Among 13 films with (110) faces that contain nickel, which one has a work function of 4.469 eV to within 0.020 eV? I find out by calculating candidates one by one with r2SCAN, in VASP.

For each candidate, the table gives its mean nearest-neighbour distance from earlier calculations.

```
candidate       crystal structure    film  mean nearest-neighbour distance (Å)
AlGaNi2(110)              Heusler   6.1 Å                               2.4375
ZnNi(110)                  P4/mmm   3.8 Å                               2.4293
NbAlNi2(110)              Heusler   6.3 Å                               2.4937
AlNiCu(110)                  I4mm  10.3 Å                               2.4221
TiAlNi2(110)              Heusler   8.2 Å                               2.4541
Al3NiCuPt(110)               P4mm   4.2 Å                               2.4832
NiPtSi2(110)                 P4mm   9.2 Å                               2.3368
BeNi(110)               CsCl type   7.3 Å                               2.2199
Ni3Sn4(110)                  C2/m  11.4 Å                               2.5443
CoNi3Si4(110)              Pmc2_1   8.5 Å                               2.2297
HfNiSn(110)          half-Heusler   6.5 Å                               2.5674
CoNiSiGe(110)                Pmm2   6.7 Å                               2.3157
Mg4Ni3(110)                  C2/m  11.4 Å                               2.4718
```

For films with (110) faces that contain nickel, earlier results show that a smaller work function mostly comes with a larger mean nearest-neighbour distance. This guides my choice among the candidates. Beginning with CoNi3Si4(110), I get 4.710 eV. Since the result lies above the target, I choose a candidate with a larger mean nearest-neighbour distance. It is CoNiSiGe(110) (2.3157 Å), and the result is 4.746 eV. With CoNiSiGe(110) the value moved the wrong way, which shows that mean nearest-neighbour distance is not the only factor. I carry on. To bring the value down I take ZnNi(110), whose mean nearest-neighbour distance of 2.4293 Å is larger. It yields 4.459 eV. This is the crystal I was looking for.